To find which of 12 crystals that contain oxygen has a bulk modulus of 160.4 GPa within 6.0 GPa, calculations with PBEsol in VASP were carried out candidate by candidate.

The formation energy of each candidate, as known from earlier calculations, is listed in the following table.

```
candidate             formation energy (eV/atom)
Y2VAsO8 (I-4m2)                           −2.803
Mg2Al3GaO8 (R-3m)                         −2.878
LiClO3 (Pnma)                             −0.785
LuYO3 (R3c)                               −3.718
LaAgO2 (R-3m)                             −2.245
MgSiO3 (Cm)                               −2.594
Rb2KNbO8 (I-42m)                          −1.492
SrSc2TiO6 (Imm2)                          −3.305
CsRbO (half-Heusler)                      −0.994
SiO2 (P4_32_12)                           −2.884
SiSn2O4 (spinel)                          −1.697
BaZrO3 (I4/mcm)                           −3.426
```

In the search, use was made of the tendency, seen in earlier results for crystals that contain oxygen, of a higher formation energy to go mostly with a lower bulk modulus.

First, LaAgO2 was calculated, yielding a bulk modulus of 102.0 GPa. As the value fell short of the target, SrSc2TiO6, whose formation energy is lower at −3.305 eV/atom, was calculated next and gave 131.9 GPa. This result is too low, so a candidate with a lower formation energy was taken next: LuYO3, with a formation energy of −3.718 eV/atom. It gave 157.4 GPa. With this, the sought crystal was found after three runs in total.